Finding a crystal with a chosen density among crystals that contain platinum

Aim: a crystal among 10 crystals that contain platinum with a density of 18.71 g/cm³, within 0.40 g/cm³. Method: PBE in SIESTA, one candidate at a time. Known beforehand is the mean atomic mass of each candidate, as listed here:

| candidate | structure | mean atomic mass (u) |
|---|---|---|
| NiPtSiGe | P4mm | 88.6 |
| ZnPt | P4/mmm | 130.2 |
| AgPt | P3m1 | 151.5 |
| NiPtSi4 | R-3m | 61.0 |
| Au4Pt | R-3m | 196.6 |
| Al3Pt | P4/mmm | 69.0 |
| Rb2PtF6 | P-3m1 | 53.3 |
| Pt4Si3Ge | Pm | 117.2 |
| NiPt | R-3m | 126.9 |
| NiPt5SiGe3 | Amm2 | 128.0 |

I guide the choice by a trend seen in earlier results for crystals that contain platinum: those with a higher mean atomic mass mostly have a higher density. I begin with NiPtSi4 and obtain a density of 6.66 g/cm³. Since the result falls short of the target, I choose Au4Pt, with a higher mean atomic mass of 196.6 u. It yields 18.74 g/cm³. This crystal is the one I was looking for, so the search ends here.